Effective electron mass of crystals of space group Amm2: search for a target value

The effective electron mass was to come to 0.300 mₑ, within 0.020 mₑ, for one of 8 crystals of space group Amm2. The candidates were calculated singly with LDA in Quantum ESPRESSO.

Values of the band gap from earlier calculations are given below for all candidates.

```
candidate  band gap (eV)
GeSnO3              1.40
Ba2ZrTiO6           2.71
LiYS2O8             4.96
Sr2LaNbO6           1.84
Al4AsP3             1.16
Sr2ScNbO6           1.47
YAuS2O8             1.57
Ga4AsP3             1.19
```

Earlier results for crystals of space group Amm2 showed that those with a larger band gap mostly had a larger effective electron mass. This guided the choice of candidates.

YAuS2O8 came first and gave an effective electron mass of 0.530 mₑ. Being too high, the result pointed to a smaller band gap. Ga4AsP3 (1.19 eV) was calculated next and gave 0.332 mₑ. The value was above the target. A smaller band gap was needed, and Al4AsP3, at 1.16 eV, gave 0.298 mₑ. This crystal met the target within the tolerance, so the search ended here.